The search determines the pressure at which the maximum atomic spin moment of Co2Ni2SiGe (P3m1) reaches 0.11 μB to within 0.01 μB, using PBEsol calculations in GPAW 26.7.0. Results are available solely for 0, 2.5, 5 and 7.5 GPa.

The first run, at 0 GPa, gives 0.14 μB. Since the result at the extreme setting was already too high, the search continues on the one remaining side with 2.5 GPa, which gives 0.12 μB. The target of 0.11 μB is thus met within the tolerance.